The aim is to find the strain along [100] under uniaxial stress at which TiV3Co4Si4 (Pm) has a uniaxial stress of -3.097 GPa to within 0.300 GPa. Each run is a PET-OMat-S calculation in UPET. No settings other than -1.6, -0.8, +0.8 and +1.6 % can be run.

We start at -0.8 % and obtain -1.610 GPa. Because more stretching needs more tensile stress, a value that is too high points to -1.6 % as the next setting. That run gives -3.228 GPa. That matches the target of -3.097 GPa within the tolerance, and the search stops here.